This search asks which biaxial strain in the (001) plane gives NaBr (rock salt) a minimum direct gap of 4.070 eV, within 0.010 eV. The calculations are done with PBEsol in SIESTA. Runs can be done at 0, +1.5, +3 and +4.5 %, but not at any setting in between or beyond.

Our starting point is 0 %, which gives 4.150 eV.

The first run used the setting at one end of the range, and its value came out too high. That leaves only settings on one side, so the next run uses +3 %. It gives 4.000 eV.

A straight line through the last two runs reaches the target at about +1.6 %. The nearest available setting is +1.5 %, which gives 4.073 eV.

This result is close enough, so no further runs are needed.